Picking a crystal by formation energy from among crystals that contain lead

Our goal is to find, among 11 crystals that contain lead, a crystal with a formation energy of -1.69 eV/atom, to within 0.10 eV/atom. The formation energy is calculated with PBEsol in GPAW, one candidate at a time.

The table below lists the volume per atom for each candidate, taken from earlier calculations.

| candidate | volume per atom (Å³) |
|---|---|
| Cd2Pb3Te5 (C2/m) | 30.5 |
| NaHfNbPbO6 (F-43m) | 13.2 |
| TiTa2PbSe8 (Cm) | 26.5 |
| TaFePb2O6 (Pmna) | 12.6 |
| SrTi2PbO6 (I-42m) | 12.0 |
| LiAlAuPb (F-43m) | 20.0 |
| PbBrF (P4/nmm) | 21.6 |
| Si5Sn2Pb (Cmm2) | 25.3 |
| ZrTi2PbS6 (P4/mmm) | 19.4 |
| GePb2C (Cm) | 24.2 |
| RbPbI3 (cubic perovskite) | 48.9 |

Among crystals that contain lead, earlier results show that a larger volume per atom mostly comes with a higher formation energy. This guides which candidate we try next. Starting with SrTi2PbO6, the formation energy is -2.79 eV/atom. With the value below the target, PbBrF is tried next for its larger volume per atom of 21.6 Å³. The result is -1.72 eV/atom. This result is close enough to -1.69 eV/atom, which makes it the crystal we were after.